This search goes through 10 elemental crystals to find an elastic constant C44 of 17.3 GPa, within 2.0 GPa. One candidate is calculated at a time, using PBE+rVV10L in VASP.

Previous calculations provide the volume per atom for all candidates:

<table>
<tr><th>candidate</th><th>structure</th><th>volume per atom (Å³)</th></tr>
<tr><td>Ag</td><td>bcc</td><td>17.6</td></tr>
<tr><td>Ru</td><td>fcc</td><td>13.7</td></tr>
<tr><td>Bi</td><td>Pm-3m</td><td>34.5</td></tr>
<tr><td>Pd</td><td>fcc</td><td>15.1</td></tr>
<tr><td>Se</td><td>P3_221</td><td>25.9</td></tr>
<tr><td>As</td><td>Pm-3m</td><td>20.1</td></tr>
<tr><td>Ta</td><td>bcc</td><td>18.1</td></tr>
<tr><td>Pt</td><td>fcc</td><td>15.5</td></tr>
<tr><td>Ge</td><td>fcc</td><td>19.6</td></tr>
<tr><td>Sn</td><td>fcc</td><td>27.5</td></tr>
</table>

In elemental crystals, as earlier results show, the elastic constant C44 mostly falls as the volume per atom rises: a larger volume per atom goes with a lower elastic constant C44. This guides the search.

1. The first calculation, for Pd, gives 69.9 GPa.
2. Since the value is too high, Ge is chosen next for its larger volume per atom, 19.6 Å³. It gives 17.2 GPa.

This is the crystal the search was aiming for.